In this exercise, we search 12 crystals that contain lead for one with a bulk modulus of 90.58 GPa, to within 4.00 GPa. Each candidate is calculated separately with PET-OMat-S in UPET 0.3.1.

We start from the formation energy of each candidate, which earlier calculations provide. The values are collected below.

| candidate | formation energy (eV/atom) |
|---|---|
| Pb6TeSe5 (P-6m2) | -0.457 |
| Zr10Pb7 (P-31m) | -0.271 |
| Pb8Te3SeS4 (Pm) | -0.483 |
| NiPb2 (Pnnm) | 0.079 |
| Si3GePb4C8 (I-4m2) | 0.817 |
| Zr2Si3Pb (C2/m) | -0.426 |
| Mg2Pb (antifluorite) | -0.045 |
| YRu3Pb2 (P6/mmm) | 0.301 |
| CdNi2Pb (P-6m2) | 0.040 |
| YPbBi2 (P4/mmm) | -0.339 |
| Li2Pb (cubic Laves) | -0.169 |
| Cs2ZnPbBr6 (P4/mmm) | -1.365 |

For crystals that contain lead, a higher formation energy mostly goes with a higher bulk modulus, according to earlier results. This helps us decide which candidate to try.

1. Starting with Cs2ZnPbBr6, we get a bulk modulus of 19.31 GPa.
2. That is too low, so the next candidate should have a higher formation energy: Pb6TeSe5, with -0.457 eV/atom. It gives 36.19 GPa.
3. Too low. Next is YRu3Pb2, whose formation energy is higher, at 0.301 eV/atom. Its result is 123.36 GPa.
4. The last two results, joined by a straight line, point to a formation energy of about 0.016 eV/atom. Among those left, CdNi2Pb is closest at 0.040 eV/atom. It gives 92.88 GPa.

The result is within the tolerance, and this crystal is the one the search was after.